Goal: an energy above the undeformed crystal of 2.1 meV/atom for W (bcc), within 0.3 meV/atom, by choosing the uniaxial strain along z. Method: PBE, run in the unnamed plane-wave code. Runs are available only at +0.76, +0.94, +5.02 and +5.38 %.

The search starts at +0.76 %, which gives 1.5 meV/atom.

At this point the value is too low. A known fact helps here: the energy rises as the crystal is deformed further. It points the search toward +0.94 %. The value for +0.94 % is 2.2 meV/atom. The result is close enough to 2.1 meV/atom. The search is complete after two runs.